This search looked for the biaxial strain in the (0001) plane that gave YScB2O6 (R-3) a band gap of 4.46 eV, within 0.01 eV. The band gap was calculated with PBE, using GPAW. The only settings at which runs could be carried out were 0, +1, +2 and +3 %.

At 0 %, the first calculation gave 4.50 eV.

The value from the first run was too high, and that run had been made at one end of the range of settings. This left only settings on one side, and of these +1 % was run next, giving 4.45 eV.

The result was within the tolerance, and the search ended here after two runs.

By interpolating between the runs, I estimated that exactly 4.46 eV would be reached at about +0.80 %.